The biaxial strain in the (100) plane at which the in-plane stress of NbW2Si3Ge3 (I4mm) attains −7.76 GPa, to within 0.70 GPa, is to be determined. For this purpose, calculations are carried out with PBEsol using VASP. The settings open to calculation are restricted to -2, -1, +1 and +2 %.

The starting point is +1 %, for which 3.39 GPa is found. Because the current result is too high and more stretching needs more tensile stress, the search proceeds to −1 %. The value found there is −3.69 GPa. A linear estimate from the last two runs places the target at about −2.1 %. The run is therefore made at −2 %, the nearest available setting, and yields −8.04 GPa. This value lies within the tolerance of the target, so the search is concluded after three runs.